Choosing the share of Y replaced by Ga to tune the volume per atom of Y2Sc3N5 (C2/m)

Using UPET and PET-MAD-S 1.6, we sought the share of Y replaced by Ga at which the volume per atom of Y2Sc3N5 (C2/m) comes to 10.69 Å³, with a tolerance of 0.10 Å³. Runs are available only at 0, 25, 50, 75 and 100 %.

The run at 50 % comes first and gives 11.81 Å³.

The value is too high. With only one point, the direction is unclear, so we try 25 %, which gives 12.27 Å³.

Since the last step led away from the target, a run at 100 % on the opposite side follows, yielding 10.65 Å³.

That is within tolerance, so no further run is needed. The search took three runs.